Selecting from crystals of space group Pmn2_1 by minimum direct gap

Among 9 crystals of space group Pmn2_1, one with a minimum direct gap of 1.36 eV within 0.05 eV is sought. PBE calculations in GPAW 26.7.0, one candidate at a time. Structures were relaxed beforehand with PBEsol.

Candidates and their known mean atomic mass:

```
candidate  mean atomic mass (u)
InCd2AgS4                  72.0
GaCd2AgS4                  66.3
TiSiO4                     23.3
ZnCu2SiS4                  43.6
AlCd2AgS4                  61.0
Ga3InN4                    47.5
FeAsCl                     55.4
GePbO4                     57.3
LiCuCl2                    35.3
```

In earlier results for crystals of space group Pmn2_1, mean atomic masses and minimum direct gaps mostly move in opposite directions: a higher mean atomic mass usually means a smaller minimum direct gap. This guides the choice. The first candidate, Ga3InN4, gives 1.08 eV. Below the target, so a lower mean atomic mass is tried next. ZnCu2SiS4, at 43.6 u, gives 1.38 eV. This crystal is the one looked for, and the search ends here.